## Thickness of a film with (11-20) faces as a handle on the mean nearest-neighbour distance of NiRu (R-3m)

The goal is a mean nearest-neighbour distance of 2.4528 Å, within 0.0020 Å, for NiRu (R-3m). The setting to adjust is the thickness of a film with (11-20) faces, and each run uses r2SCAN in VASP. You may choose from 5.2, 6.5, 7.8 and 9.1 Å, and no other settings are possible.

We start at 7.8 Å and obtain 2.4710 Å. Next, to find out which way to move from a value that is too high, we run at 9.1 Å: 2.4851 Å. The direction has to be reversed, so the next run is at 5.2 Å, which yields 2.4534 Å. That is close enough to 2.4528 Å to lie within the tolerance, so the search stops after three runs.